For CoNiAs2 (Pmma), we search for the share of As replaced by P that gives a density of states near the Fermi level of 0.623 states/eV per atom within 0.005 states/eV per atom. The runs use PBEsol in GPAW 26.7.0. Calculations are available only at 0, 25, 50, 75 and 100 %.

At 75 %, the result is 0.567 states/eV per atom. This falls short of the target. A single run gives no direction. At 50 %, the result is 0.584 states/eV per atom. The direction is right. The step was not large enough, so we continue to 0 %. It gives 0.633 states/eV per atom. Since the target lies between the runs at 0 % and 50 %, we choose 25 %. It gives 0.608 states/eV per atom. No setting meets the tolerance. The target of 0.623 states/eV per atom lies between the results for 0 % and 25 %, two neighbouring settings. The closer one is 0 %, with 0.633 states/eV per atom. A straight line between the two results reaches the target near 10 %.